Matching a set density within crystals that contain selenium

Target: a density of 6.3 g/cm³, give or take 0.1 g/cm³. Candidates: 8 crystals that contain selenium. Method: PET-OMat-S+D3(BJ) in UPET 0.3.1, one crystal per run.

Each candidate with its mean atomic mass, which we already have:

| candidate | mean atomic mass (u) |
|---|---|
| Al4Se3S (Cm) | 47.11 |
| ZrSnSe2S2 (P3m1) | 72.00 |
| Hg2TeSe (R3m) | 151.94 |
| Ga4TeSeS2 (P3m1) | 68.70 |
| Mo3TeSe4S (Cm) | 84.82 |
| ZrPtSe4 (P2/m) | 100.36 |
| Mg3Zn3TeSe5 (P31m) | 65.96 |
| Cd2TeSe (P-4m2) | 107.85 |

Earlier results for crystals that contain selenium show that those with a higher mean atomic mass mostly have a higher density. That guides the choice here.

Ga4TeSeS2 first. Its density is 4.7 g/cm³.

The value falls short. A higher mean atomic mass should help, so ZrPtSe4, at 100.36 u. It gives 7.4 g/cm³.

A straight line through the last two results puts the target at a mean atomic mass of about 87.46 u. Of the candidates left, Mo3TeSe4S comes nearest, at 84.82 u, and gives 7.0 g/cm³.

Too high, so we go to a lower mean atomic mass: ZrSnSe2S2 (72.00 u), which gives 5.0 g/cm³.

After four runs, the search ends without a match. The rule behind the search, together with the results, puts the mean atomic mass of the wanted crystal between 72.00 u and 84.82 u, and no candidate we have not yet tried lies in that interval. The nearest result was for Mo3TeSe4S, with 7.0 g/cm³.